Runs with LDA in GPAW are used to find the biaxial strain in its plane at which Bi2S3 (single layer) reaches an effective hole mass of 0.43 mₑ. A deviation of up to 0.03 mₑ is accepted. Calculations can be done for -2, -1, 0, +1 and +2 % and for no other setting.

We start at 0 %. The result is 0.83 mₑ.

The value is above the target. The direction is not yet known, so a second run follows at -1 %. It gives 0.81 mₑ.

The last step went the right way but not far enough. The next run goes further, to -2 %. It gives 0.41 mₑ.

This is within the tolerance of the target, 0.43 mₑ. The search ends here, after three runs.